Calculations with BEEF-vdW in VASP are used to find the biaxial strain in the (11-20) plane for which BaTiO3 (R3m) attains a band gap of 2.50 eV, to within 0.02 eV. The settings considered here are restricted to -1.6, -0.8, 0, +0.8 and +1.6 %.

At −1.6 %, a value of 2.43 eV is obtained.

The first calculation used the setting at one end of the range and gave a value below the target. The search was accordingly restricted to the remaining side, where −0.8 % yielded 2.55 eV. None of the available settings reproduces 2.50 eV within the tolerance. It lies between the values for the adjacent settings −1.6 % and −0.8 %, of which −0.8 % is the closer, with 2.55 eV. A straight line through both results reaches the target at approximately −1.13 %.